Sought among 12 films that contain indium: a surface energy of 0.46 J/m², within 0.02 J/m². Candidates are calculated one at a time with PBEsol in VASP.

The mean nearest-neighbour distance of the candidates, from earlier calculations:

| candidate | crystal structure | film | mean nearest-neighbour distance (Å) |
|---|---|---|---|
| Al2InPN2(11-20) | P3m1 | 3.5 Å | 1.923 |
| InCuO2(11-20) | P3m1 | 5.1 Å | 1.988 |
| AlGaIn3P5(11-20) | R3m | 8.1 Å | 2.411 |
| Al3In2AsP4(100) | Imm2 | 8.0 Å | 2.392 |
| InAlSb2(11-20) | R3m | 9.0 Å | 2.704 |
| AlInAg2Se4(100) | I-4 | 15.0 Å | 2.454 |
| GaIn2As2P(11-20) | P3m1 | 6.2 Å | 2.491 |
| In2Ge(110) | antifluorite | 9.5 Å | 2.906 |
| In3Ru(001) | P4_2/mnm | 3.6 Å | 2.681 |
| AlIn2Sb3(11-20) | P3m1 | 9.1 Å | 2.738 |
| In3TeSeS(11-20) | P3m1 | 6.2 Å | 2.720 |
| AlInTe3(0001) | R-3 | 13.0 Å | 2.816 |

Previous results for films that contain indium mostly pair a larger mean nearest-neighbour distance with a lower surface energy, and candidates are chosen accordingly.

1. AlInAg2Se4(100) first. Its surface energy comes out as 0.59 J/m².
2. The value is above the target, so the next candidate has a larger mean nearest-neighbour distance. This is GaIn2As2P(11-20) (2.491 Å), which gives 0.65 J/m².
3. Contrary to the rule of thumb, GaIn2As2P(11-20) moved the result away from the target. Something besides mean nearest-neighbour distance matters here. The search goes on. To bring the value down, the next pick had a larger mean nearest-neighbour distance. It was In3Ru(001), whose mean nearest-neighbour distance was 2.681 Å, and the result was 1.38 J/m².
4. Against the rule of thumb, the result for In3Ru(001) moved away from the target. Mean nearest-neighbour distance alone does not decide it. Search continues. Since the value is too high, the search moves to a larger mean nearest-neighbour distance and takes AlInTe3(0001) (2.816 Å), which yields 0.11 J/m².
5. The last two results, joined linearly, point to a mean nearest-neighbour distance of about 2.779 Å. Of those left, AlIn2Sb3(11-20) is closest (2.738 Å). Result 0.47 J/m².

Close enough to 0.46 J/m², so this is the crystal sought.